Finding the biaxial strain in the (001) plane that gives Hf3NbO8 (P-4m2) a wanted density

This entry determines, by PBE calculations in the unnamed plane-wave code, the biaxial strain in the (001) plane at which Hf3NbO8 (P-4m2) attains a density of 9.05 g/cm³ within 0.03 g/cm³. Calculations can be done at -2, -1, 0, +1 and +2 % and at no other settings.

I start at -1 % and obtain 9.45 g/cm³. With the value too high at this point, I use the fact that stretching a crystal usually lowers its density. Accordingly I run 0 % next, which gives 9.31 g/cm³. A straight line through the last two runs reaches the target at about +1.9 %. The nearest setting available is +2 %, which gives 9.03 g/cm³. This meets the target of 9.05 g/cm³ within the tolerance, so no further run is needed.